Using GPAW with PBE, we calculate the minimum direct gap of 9 films that contain nitrogen one at a time, until one reaches 1.9 eV within 0.1 eV.

From earlier calculations, the mean nearest-neighbour distance of every candidate is already known:

| candidate | crystal structure | film | mean nearest-neighbour distance (Å) |
|---|---|---|---|
| YScInN3(110) | – | 10 Å, Y at the surface | 2.25 |
| Ge6As2N4O3(110) | – | 9 Å, As at the surface | 1.89 |
| YN(001) | rock salt | 12.3 Å | 2.37 |
| YIn2N3(010) | Immm | 9.7 Å | 2.33 |
| ZnSiN2(11-20) | R-3m | 5.7 Å | 1.84 |
| GeSnN2(010) | Ima2 | 7.8 Å | 1.93 |
| BN(11-20) | wurtzite | 5.1 Å | 1.47 |
| Sc2InN3(110) | I4/mmm | 6.9 Å | 2.22 |
| CaHfPN(11-20) | R3m | 5.3 Å | 2.26 |

Guiding the search is a trend seen earlier in films that contain nitrogen, whose members with a larger mean nearest-neighbour distance mostly show a smaller minimum direct gap.

A first run on YIn2N3(010) yields 0.4 eV. The value lies below the target. Next is GeSnN2(010), whose mean nearest-neighbour distance of 1.93 Å is smaller, and it gives 1.9 eV. The search is therefore over: this crystal meets 1.9 eV.